We look for the share of Sb replaced by As that gives Al2GaInSb4 (Pm) a Young's modulus of 78 GPa, within 1 GPa. Each run is a PET-OMat-S calculation in UPET. Runs were possible at a fixed set of settings only. These were 0, 25, 50 and 75 %.

A first calculation at 50 % gives 73 GPa.
The result is below the target. We need a second point to learn the direction. At 25 %, we get 67 GPa.
Fitting a straight line to the last two runs gives about 71 %. So the next run is at 75 %. It gives 78 GPa.
That meets the target of 78 GPa, so the search is over.